Calculations with r2SCAN+rVV10 in the unnamed code are made for one candidate after another, to find which of 9 crystals of space group P3m1 has a minimum optical phonon frequency of 191 cm⁻¹ within 4 cm⁻¹. The bulk modulus of every candidate is known from previous calculations and is tabulated as follows.

| candidate | bulk modulus (GPa) |
|---|---|
| Al4TeSe2S | 30.15 |
| Bi5AsTe3Se3 | 36.44 |
| Zn2TeSe | 58.31 |
| AlGaPN | 116.98 |
| TiSnSeS3 | 37.23 |
| ZnGe2SnO5 | 56.02 |
| GaIn3Se3S | 29.23 |
| In4TeSe2S | 27.32 |
| GaAlN2 | 207.23 |

Within crystals of space group P3m1, earlier data show that crystals with a higher bulk modulus mostly also have a higher minimum optical phonon frequency. This is used to direct the search.

Starting with Al4TeSe2S, the result is 21 cm⁻¹.

The value lies below the target. The next candidate has a higher bulk modulus: GaAlN2, at 207.23 GPa, which gives 190 cm⁻¹.

With 190 cm⁻¹, GaAlN2 meets the target of 191 cm⁻¹. In all, two runs were made.